### Finding the pressure that gives Sc2GeTe2Se2 (Imm2) a chosen minimum direct gap

The aim is to find the pressure at which Sc2GeTe2Se2 (Imm2) has a minimum direct gap of 0.729 eV, within 0.005 eV. The runs use r2SCAN in VASP. The geometries come from an earlier relaxation with PBE. Runs can be made at 0, 1, 2 and 3 GPa only.

The search starts at 1 GPa. This gives 0.783 eV. This exceeds the target. A second run is needed to find the direction. At 0 GPa, the value is 0.817 eV. A straight line through the last two runs reaches the target at about 2.6 GPa. The nearest available setting is 3 GPa. It gives 0.726 eV. The result lies within the tolerance. No further runs were needed.